Among 9 crystals that contain cadmium, one with a volume per atom of 9.941 Å³, within 0.400 Å³, is sought. The volume per atom is calculated for one candidate at a time at the PBEsol level with Quantum ESPRESSO. The table below lists the previously known mean atomic mass of each candidate.

| candidate | mean atomic mass (u) |
|---|---|
| Li4Cd2GeSnS8 (Pm) | 44 |
| MgBeCdS3 (P3m1) | 40 |
| MgZn2CdSe2S2 (P2) | 61 |
| CdPbTe2 (P3m1) | 144 |
| Zn6CdHgS8 (P3m1) | 60 |
| ZnCd2Te2Se (P3m1) | 104 |
| Al4CdCuO8 (F-43m) | 29 |
| ZnCd3Se2S2 (Pmm2) | 78 |
| Cd5TeSe4 (I-4m2) | 101 |

For crystals that contain cadmium, it is known from earlier results that the volume per atom is mostly larger where the mean atomic mass is higher. This relation is applied when candidates are chosen. ZnCd3Se2S2 is calculated first and gives 24.879 Å³. As the result is too high, Al4CdCuO8 is calculated next, its mean atomic mass of 29 u being lower. It yields 10.039 Å³. With this value, the target of 9.941 Å³ is reached, and this crystal was taken as the answer after two runs.